### On locating a prescribed bulk modulus among crystals of space group P-4m2 that contain selenium

The following question is considered: which of 14 crystals of space group P-4m2 that contain selenium has a bulk modulus of 46.85 GPa, within 1.00 GPa? The bulk modulus is obtained with PBEsol in the unnamed plane-wave code, one candidate after another. Values of the mean nearest-neighbour distance are available from earlier calculations for all candidates and are summarised in the following table.

| candidate | mean nearest-neighbour distance (Å) |
|---|---|
| Zn6SeS5 | 2.332 |
| GaCuSe2 | 2.389 |
| Hg2TeSe | 2.711 |
| Zn2TeSe | 2.505 |
| Ga3CuAs2Se2 | 2.417 |
| Al3AgAs2Se2 | 2.459 |
| Al3CuP2Se2 | 2.371 |
| In3AgAs2Se2 | 2.618 |
| Hf2SiGeSe2 | 2.685 |
| Ga3CuP2Se2 | 2.361 |
| Cd6SeS5 | 2.533 |
| Ca2CdSe2F2 | 2.461 |
| Cd2SeO | 2.368 |
| Sc3AgAs2Se2 | 2.585 |

Among crystals of space group P-4m2 that contain selenium, earlier results indicate that the bulk modulus is mostly lower where the mean nearest-neighbour distance is larger. The candidates are selected with this in mind.

1. For the first candidate, Cd2SeO, the calculation gives 69.95 GPa.
2. Since the value exceeds the target, a candidate with a larger mean nearest-neighbour distance is chosen, namely Zn2TeSe (2.505 Å). The calculation yields 56.71 GPa.
3. A linear estimate from the last two results puts the target at a mean nearest-neighbour distance of about 2.607 Å. The closest remaining candidate is In3AgAs2Se2 (2.618 Å), for which 54.55 GPa is obtained.
4. The value is too high. The next candidate is therefore Hf2SiGeSe2, whose mean nearest-neighbour distance is larger, at 2.685 Å, and for which 123.32 GPa is obtained.
5. The calculation for Hf2SiGeSe2 leads away from the target, contrary to the rule of thumb. Other factors besides the mean nearest-neighbour distance must be involved, and the search is resumed. To lower the result, a crystal with a larger mean nearest-neighbour distance is required, and Hg2TeSe, with 2.711 Å, is selected. It gives 46.26 GPa.

With 46.26 GPa, Hg2TeSe meets the target of 46.85 GPa, after five runs.